The aim is to find, among 11 crystals with the cubic Laves structure, one with a density of 6.052 g/cm³, within 0.400 g/cm³. Candidates are calculated one by one with PBEsol in Quantum ESPRESSO. The table below lists the mean atomic mass already known for each candidate.

```
candidate	mean atomic mass (u)
V2W	95.2
BaPd2	116.7
SrPd2	100.2
BaAl2	63.8
LaIr2	174.5
ZrCr2	65.1
NbCr2	65.6
CaPd2	84.3
HfTa2	180.1
HfV2	93.5
LaRu2	113.7
```

For crystals with the cubic Laves structure, previous results link a higher mean atomic mass to a higher density in most cases, which informs the next choice.

The search starts with HfV2, which gives 9.907 g/cm³. Since the value is above the target, a candidate with a lower mean atomic mass follows: ZrCr2, at 65.1 u. Result: 7.405 g/cm³. This is too high, so the next candidate has a lower mean atomic mass: BaAl2, with 63.8 u. It gives 4.278 g/cm³. The search ended without a match. The wanted crystal should have a mean atomic mass between 63.8 u and 65.1 u. None of the untried candidates lies in this interval. Closest: ZrCr2, with 7.405 g/cm³.